Using the unnamed code with PBEsol, we search for the strain along [001] under uniaxial stress at which the density of GaCuW2O8 (P2) equals 8.250 g/cm³ to within 0.004 g/cm³. Calculations can be run only at the settings -3.6, -2.4, -1.2 and 0 %.

A first run at 0 % gives a value of 8.188 g/cm³. The result is too low. Physics helps with the next choice here: stretching a crystal usually lowers its density. Following this, we move to −1.2 %, which gives 8.217 g/cm³. Fitting a straight line to the last two points, we expect the target at roughly −2.6 %. The closest available choice, −2.4 %, yields 8.247 g/cm³. The result is within the tolerance of the target value, so no further runs are needed. In total the search took three runs.